Target: lattice parameter b of NbAlAs2Cl2 (P2/m) equal to 2.968 Å ± 0.004 Å, varying the pressure. Method: PBE+D3(BJ), run in VASP 6.6.1. Only the settings 0, 2, 4 and 8 GPa can be computed.

A first calculation at 8 GPa returns 2.933 Å. It is known that pressure usually shortens the lattice parameters. With the present value too low, the next run uses 2 GPa and gives 2.986 Å. A straight line through the two most recent runs puts the target at roughly 4.0 GPa. The next run uses 4 GPa, the closest possible setting, and yields 2.966 Å. The tolerance is met, and no further runs are needed. The search took three runs.